Effect of thickness of a film with (100) faces on the mean nearest-neighbour distance of Pt2Si (I4/mmm), with a target value in view

Using PBE in VASP, I look for the thickness of a film with (100) faces at which Pt2Si (I4/mmm) reaches a mean nearest-neighbour distance of 2.432 Å, within 0.001 Å. I can run calculations only at the following settings: 4, 6, 7.9 and 9.9 Å.

Starting at 6 Å, I get 2.439 Å. Too high so far. I probe 7.9 Å to see which way the value moves, and obtain 2.455 Å. The last step went the wrong way, so I try 4 Å, on the other side. It gives 2.432 Å. It matches the target of 2.432 Å within the tolerance. Search complete.